This study seeks the pressure that brings the density of Ta2Nb5VN8 (P3m1) to 7.953 g/cm³, within 0.020 g/cm³, by means of PBE calculations with the unnamed code. In the present work, only the settings 0, 3, 6, 9 and 12 GPa were accessible to calculation.

An initial calculation at 3 GPa yields 8.073 g/cm³.

The current value is too high. As pressure raises the density, the appropriate next setting is 0 GPa, for which the calculation returned 7.967 g/cm³. The value thus meets the target of 7.953 g/cm³ within the stated tolerance, and the search ends here after two runs.